Finding the strain along [010] under uniaxial stress that gives Ga3InN4 (Pm) the wanted band gap

So here's the problem: for Ga3InN4 (Pm), what strain along [010] under uniaxial stress gives a band gap of 0.84 eV, to within 0.01 eV? We'll work it out with LDA calculations in CP2K. One thing to keep in mind: the structures were relaxed beforehand with a different method, PBE. Runs exist for -2, -1, 0, +1 and +2 %. Those are the only settings we can pick from.

Starting at 0 %, the result is 0.80 eV. We're below the target, and from one run we can't see which way to go. The next run, at −1 %, gives 0.77 eV. A linear estimate from the last two points puts the target near +1.3 %. So we go to +1 %, the closest available setting, and get 0.82 eV. Using a straight line through the two latest runs, we'd expect the target at about +1.8 %. We run the nearest setting, +2 %, and get 0.84 eV. This result is within the tolerance, which ends the search.